SevenNet calculations with SevenNet-l3i5+D3(BJ) guide the search. The target is a mean nearest-neighbour distance of 2.3312 Å for HfI2F2 (Cmmm), within 0.0006 Å. We vary the strain along [100] under uniaxial stress. Our data set gives results at -0.8, 0, +0.8 and +1.6 % only.

The first run, at +1.6 %, gives 2.3375 Å. Physics points the way here: stretching a crystal usually moves its atoms apart. With the value too high, we pick +0.8 %. The result is 2.3346 Å. The last two runs give a linear estimate of about −0.14 %. We choose 0 %, the closest setting, and find 2.3316 Å. The result is within the tolerance, so no further run is needed.